For GaAlN2 (P-4m2), the biaxial strain in the (110) plane giving a density of 4.682 g/cm³ within 0.008 g/cm³ is located with PBE+D3(BJ) calculations in GPAW. Runs are restricted to -1.5, 0, +1.5 and +3 %, and no other settings can be used.

The first run, at 0 %, gives 4.614 g/cm³. It is known that stretching a crystal usually lowers its density. With the current value too low, -1.5 % was therefore chosen next, and 4.679 g/cm³ was obtained. Since the target is reached within the tolerance, the search is complete.